Of 12 crystals that contain zirconium, one is sought whose density is 6.71 g/cm³, within 0.30 g/cm³. Runs use PBEsol in VASP 6.6.1, one candidate after another.

The candidates, with their known mean atomic mass:

| candidate | mean atomic mass (u) |
|---|---|
| Zr2TiO6 (Immm) | 36 |
| ZrSiO4 (P-42_1m) | 31 |
| Zr2HfCo6Si6 (C2/m) | 59 |
| Zr2GaC (P6_3/mmc) | 66 |
| Zr4HfCN4 (Imm2) | 61 |
| ZrHfV2N4 (P4/mmm) | 53 |
| ZrS2 (Pbcn) | 52 |
| ZrTi2WC4 (I-4m2) | 52 |
| Zr2VW3 (Cmmm) | 131 |
| ZrHfW2N4 (P-6m2) | 87 |
| SrZrTiPbO6 (F-43m) | 53 |
| ZrSi (NiAs type) | 60 |

For crystals that contain zirconium, earlier results link a higher mean atomic mass with a higher density in most cases. That trend steers the choice of candidate.

Starting with Zr2TiO6, the result is 5.85 g/cm³. Below the target, so the search moves to a higher mean atomic mass. ZrS2, with 52 u, gives 3.94 g/cm³. This breaks the rule of thumb, as ZrS2 lies further from the target. Mean atomic mass is not everything, so the search carries on. Since the value is too low, Zr2GaC is chosen for its higher mean atomic mass of 66 u. Its result is 6.60 g/cm³. This is the crystal in question, and the search ends.